For RbBr (rock salt), the share of Rb replaced by Ag is sought at which the volume per atom equals 23.20 Å³ to within 0.90 Å³. The runs were made in VASP with PBEsol. The runs are limited to 0, 25, 50, 75 and 100 %, and no other settings can be calculated.

A first run was made at 25 %, giving 35.38 Å³. A second run at 0 % was needed, because the value was too high and one run alone gives no direction. It yielded 40.13 Å³. According to a straight line through the last two points, the target lies at about 89 %. A run at the nearest setting, 100 %, yielded 22.83 Å³. As the target is reached within the tolerance, the search is stopped. Three runs were made in all.